Using UPET 0.3.1 with PET-OMat-S, we search for the biaxial strain in the (100) plane at which NiRu3Si4 (Pm) reaches a mean nearest-neighbour distance of 2.3847 Å, within 0.0010 Å. Calculations are available only at the following settings: -3.6, -2.4, -1.2 and 0 %.

We start at 0 % and obtain 2.4044 Å.

The value so far is too high. Since stretching a crystal usually moves its atoms apart, the next setting should lie on the side this indicates, so we try −2.4 %. It gives 2.3924 Å.

From a straight line through the two most recent results, the target lies at about −3.9 %. So the next run is at −3.6 %, the nearest available setting. It gives 2.3852 Å.

The search therefore ends after three runs, since the result is within the tolerance.